Selecting from crystals of space group R-3m by c-axis lattice thermal conductivity at 300 K

There are 15 candidates, all of them crystals of space group R-3m. We want one with a c-axis lattice thermal conductivity at 300 K of 10.40 W/(m K), accurate to 0.40 W/(m K). The calculations use PET-OMAD-S, run in UPET 0.3.1.

The table below gives the known mean atomic mass of every candidate.

\begin{tabular}{lr}
\hline
candidate & mean atomic mass (u) \\
\hline
Mg3ZnS4 & 33 \\
GaIn3Cd2O8 & 55 \\
RbBiS2 & 90 \\
K4HgP2 & 60 \\
InAlN2 & 42 \\
RbLaSe2 & 96 \\
YTlSe2 & 113 \\
RbYS2 & 60 \\
Mg3ZnGe2O8 & 29 \\
Sc2AlIn2N5 & 42 \\
NaAlO2 & 20 \\
ScGaN2 & 36 \\
CsScSe2 & 84 \\
KBiTe2 & 126 \\
RbLuS2 & 81 \\
\hline
\end{tabular}

We can use a trend found in earlier results for crystals of space group R-3m. In these crystals, the c-axis lattice thermal conductivity at 300 K is mostly lower where the mean atomic mass is higher. That guides our choice.

A first calculation for RbLuS2 yields a c-axis lattice thermal conductivity at 300 K of 2.46 W/(m K). Too low. Next comes Mg3ZnS4, with a lower mean atomic mass of 33 u. It yields 2.13 W/(m K). With Mg3ZnS4, the search took a step backwards. The mean atomic mass is evidently not the only influence. We keep searching. We are below the target. We therefore move to a lower mean atomic mass. The candidate NaAlO2 has 20 u and gives 10.34 W/(m K). That is close enough to 10.40 W/(m K). This crystal is our answer.